Setting the Young's modulus of Li3Sb (Fm-3m) by varying the share of Sb replaced by Bi

At which share of Sb replaced by Bi does the Young's modulus of Li3Sb (Fm-3m) reach 61.51 GPa, within 0.50 GPa? Calculations with PBEsol in VASP answer this. Runs can only be done at 0, 33.3, 66.7 and 100 %. Nothing in between is available.

The first run, at 0 %, gives 65.79 GPa. With the first run at an extreme setting giving too high a value, there was only one way to go, and 33.3 % was run next, giving 61.84 GPa. That is close enough to the target of 61.51 GPa, so the search stops here after two runs.